I wanted to find the strain along [100] under uniaxial stress at which the maximum atomic spin moment of Ti4CrMoN6 (C2/m) reaches 1.79 μB, within 0.01 μB, using PBEsol calculations in the unnamed code. I can only run calculations at the following settings: 0, +1.2, +2.4 and +3.6 %.

I began with a run at 0 %, which gave 1.76 μB.

Because the first result was too low at the extreme setting, only one side of the range is left to search. I took +2.4 % next and obtained 1.84 μB.

A straight line through the last two runs reaches the target at about +0.9 %. The nearest available setting is +1.2 %, which gave 1.80 μB.

The result lies within the tolerance of the target, so no further runs are needed.

The table below lists all runs described above in the order in which I made them.

```
strain (%)  max. spin moment of an atom (μB)
0                                       1.76
2.4                                     1.84
1.2                                     1.80
```